The question is at which biaxial strain in the (111) plane the minimum direct gap of CdSe (zinc blende) reaches 2.011 eV, within 0.010 eV. We answer it with PBE0@PBE calculations in GPAW. Before these calculations, the structures had been relaxed with PBEsol. The settings we can actually compute are 0, +0.8, +1.6 and +2.4 %, and no others.

Starting from 0 %, we obtain 2.078 eV. The first run used an end of the available range and gave a value above the target. Only settings on one side remain, so +1.6 % is run next. It gives 1.931 eV. Fit a straight line to the last two results and the target lands at roughly +0.73 %. At +0.8 %, the nearest setting, we get 2.008 eV. That lands within the tolerance around the target 2.011 eV, and we stop.